Among 11 crystals that contain bismuth, the task is to find a crystal whose elastic constant C44 is 52.40 GPa to within 1.00 GPa. The elastic constant C44 is calculated with PET-OMAD-S, in UPET, candidate by candidate. Earlier calculations supply the volume per atom for the candidates, tabulated here.

\begin{tabular}{lrr}
\hline
candidate & structure & volume per atom (Å³) \\
\hline
AlInBi2 & P3m1 & 34.862 \\
Zn2SiSnBi4 & I-4 & 31.994 \\
CdRuBiP & R3m & 21.089 \\
Bi2TeO2 & I4/mmm & 19.837 \\
In2Pt8Bi & P4/mmm & 17.167 \\
Cu2BiSb & P-6m2 & 19.767 \\
Al2GaBiAs2 & P3m1 & 25.607 \\
Ca3Bi2 & P-3m1 & 33.781 \\
Ga2InBiP2 & P3m1 & 25.363 \\
Li3Bi & P6\_3/mmc & 20.595 \\
YGaBiN3 & P3m1 & 13.342 \\
\hline
\end{tabular}

Earlier results for crystals that contain bismuth show that those with a larger volume per atom mostly have a lower elastic constant C44, which guides the choice.

Candidate one is Ca3Bi2: 20.89 GPa.

The last result is too low, so a crystal with a smaller volume per atom comes next: In2Pt8Bi, at 17.167 Å³. It gives 52.64 GPa.

That matches the target of 52.40 GPa within the tolerance, so this is the crystal looked for, found after two runs.